## Finding the biaxial strain in the (001) plane that gives SrZrTiPbO6 (F-43m) a chosen density

At which biaxial strain in the (001) plane does the density of SrZrTiPbO6 (F-43m) reach 6.56 g/cm³, within 0.02 g/cm³? This section answers the question with PET-OMat-S+D3(BJ) calculations in UPET. The runs can only be made at the following settings: 0, +1.2, +2.4 and +3.6 %.

A first calculation at 0 % yields 6.67 g/cm³. To correct a value that is too high, we use the fact that stretching a crystal usually lowers its density. This leads to +1.2 %, and the run gives 6.56 g/cm³. This meets the tolerance, and the search finishes.